### The density of crystals of space group Pm and the choice of a suitable crystal

Using PET-OMAD-S in UPET, the density is calculated for one candidate after another, in order to find which of 12 crystals of space group Pm reaches 9.48 g/cm³ within 0.20 g/cm³. The candidates are listed below together with their known mean atomic mass.

| candidate | mean atomic mass (u) |
|---|---|
| AlIn5Sb4N2 | 93 |
| ScAlGaInN4 | 39 |
| ZrTi3Si3Ge | 49 |
| In2Ag3Au2Pd3 | 127 |
| AlGa3As2N2 | 52 |
| Al10Sb5As2P3 | 56 |
| SiGe10Sn4C | 78 |
| Ba4ICl7 | 77 |
| Ta3NbSe6 | 111 |
| TiV4RuW2O20 | 37 |
| Si4GeSnN8 | 30 |
| NaLaAl2As2 | 61 |

Earlier results for crystals of space group Pm show that those with a higher mean atomic mass mostly have a higher density. This guides the choice of candidates. The search begins with TiV4RuW2O20. Its density is calculated to be 4.01 g/cm³. As the value falls short of the target, the next candidate should have a higher mean atomic mass. This is Ta3NbSe6, at 111 u, which gives 9.48 g/cm³. The result matches the target of 9.48 g/cm³ within the tolerance, so this crystal is the one looked for, found after two runs.